Target: a lattice parameter a of 5.61 Å for Cu2AuAsS4 (P-42m), within 0.01 Å. Setting varied: share of S replaced by Se. Each run is calculated with PET-OMat-S in UPET. Only the settings 0, 25, 50, 75 and 100 % are supported for runs.

The first run, at 0 %, gives 5.47 Å. Only settings on one side of the first run remain, since that run sat at the end of the range and fell below the target. Running 50 % gives 5.61 Å. The target of 5.61 Å is met within the tolerance after two runs.